# Target mean nearest-neighbour distance of ZnSiN2 (P3m1): scan over biaxial strain in the (0001) plane

Calculations with PBEsol in SIESTA were used to find the biaxial strain in the (0001) plane giving ZnSiN2 (P3m1) a mean nearest-neighbour distance of 1.7914 Å, within 0.0010 Å. Only the settings 0, +0.75, +1.5 and +2.25 % were available for the runs.

At 0 %, the first run gave 1.7836 Å.

Because stretching a crystal usually moves its atoms apart and the value so far was too low, the setting +0.75 % was tried next. It gave 1.7889 Å.

This moved toward the target without reaching it, so the search went further, to +1.5 %, which gave 1.7941 Å.

The search ended without a match. The settings +0.75 % and +1.5 % are neighbours, and their results bracketed 1.7914 Å, yet both fell outside the tolerance. The nearest was +0.75 %, at 1.7889 Å. Linear interpolation between them placed the target at about +1.11 %.